We look for the biaxial strain in the (0001) plane at which Si3N4 (P31c) has a minimum direct gap of 5.05 eV, within 0.02 eV. The runs use PBEsol in VASP 6.6.1. Only the following settings are available for calculation: -2.4, -1.6, -0.8 and 0 %.

First run: −0.8 %, result 4.76 eV.

Since the value is below the target and one run gives no direction, the next run is at −1.6 %. The result is 4.90 eV.

A line through the last two points meets the target at about −2.46 %. The run at −2.4 %, the nearest setting, yields 5.04 eV.

This meets the target 5.05 eV within the tolerance. The search ends, having taken three runs.